### Maximum zone-centre phonon frequency without LO shift across crystals of two elements: search for a target value

Among 15 crystals of two elements, we look for one whose maximum zone-centre phonon frequency without LO shift equals 480 cm⁻¹, within 20 cm⁻¹, calculating one candidate after another with r2SCAN in VASP. Earlier calculations provide the following values of the mean nearest-neighbour distance for the candidates.

| candidate | structure | mean nearest-neighbour distance (Å) |
|---|---|---|
| HgPt3 | Cu3Au type | 2.8565 |
| YPt3 | Cu3Au type | 2.8983 |
| Hf2Ni | I4/mcm | 2.6784 |
| KBr | CsCl type | 3.4424 |
| Al2Cu | antifluorite | 2.4819 |
| TaPt | P4/mmm | 2.8060 |
| TaN | wurtzite | 1.9664 |
| CuO | P4_2/mmc | 1.9360 |
| TaC | WC type | 2.2700 |
| Au3Sn | Fm-3m | 2.9281 |
| RbCl | rock salt | 3.3056 |
| TiBi | NiAs type | 2.8855 |
| ZrSe | WC type | 2.7498 |
| Si2Sn | Imm2 | 2.4395 |
| IrRu | P4/mmm | 2.6967 |

Earlier results for crystals of two elements show that those with a larger mean nearest-neighbour distance mostly have a lower maximum zone-centre phonon frequency without LO shift. This guides the choice of the next candidate.

1. The search begins with TaPt. Its maximum zone-centre phonon frequency without LO shift comes out at 161 cm⁻¹.
2. Since the value is too low, the next choice is TaN, with a smaller mean nearest-neighbour distance of 1.9664 Å. The calculation returns 660 cm⁻¹.
3. The last two results suggest, by a linear estimate, a mean nearest-neighbour distance of about 2.2693 Å, so the next candidate is TaC (2.2700 Å). Its result is 498 cm⁻¹.

The search therefore ends with this crystal as the one sought.